### Search of crystals of three elements for a wanted effective hole mass

The question was which of 9 crystals of three elements has an effective hole mass of 0.266 mₑ, within 0.050 mₑ. The effective hole mass was calculated with TASK in GPAW, for one candidate at a time. The calculations were done on structures that had previously been relaxed with PBE.

For each candidate the minimum direct gap was known beforehand from earlier calculations, as shown in the following table.

```
candidate  structure  minimum direct gap (eV)
MgCN2           R-3m                     6.35
SnSiO4          Cmmm                     3.54
Be2TeS         P-4m2                     2.74
Ga4As3P         P3m1                     1.51
Si3PbC4         P3m1                     1.46
Ga2InP3           R3                     1.82
ZnHgSe2       P6_3mc                     0.87
ZnSiN2           R3m                     1.63
KNaCl2         P-3m1                     8.53
```

In the search, use was made of earlier results for crystals of three elements, which show that a larger effective hole mass is mostly found together with a larger minimum direct gap.

For KNaCl2, the first candidate, the effective hole mass came out as 2.028 mₑ. To bring the result down, Ga4As3P was taken next, as its minimum direct gap of 1.51 eV is smaller. It gave 0.194 mₑ. From a straight line through the last two results, a minimum direct gap of about 1.79 eV would be needed. Ga2InP3, with 1.82 eV, is the closest of those left and gave 0.289 mₑ. This crystal is therefore the one that was looked for, and the search was ended there.